The task is to find the thickness of a hydrogen-capped film with (10-10) faces at which SiC (wurtzite) has a minimum direct gap of 3.4 eV, within 0.1 eV. For this, calculations are made with PBEsol in Quantum ESPRESSO 7.5. Calculations can be run only at the following settings: 5.3, 8, 10.7 and 13.3 Å.

The search is started at 8 Å, where 3.1 eV is obtained. The result is too low, but with only one run it is not known which way the setting should be changed. A second run is therefore made at 13.3 Å, and 2.8 eV is obtained. Since the last step went the wrong way, a setting on the other side is tried next: 5.3 Å. This gives 3.4 eV. This is within the tolerance, so the search is complete.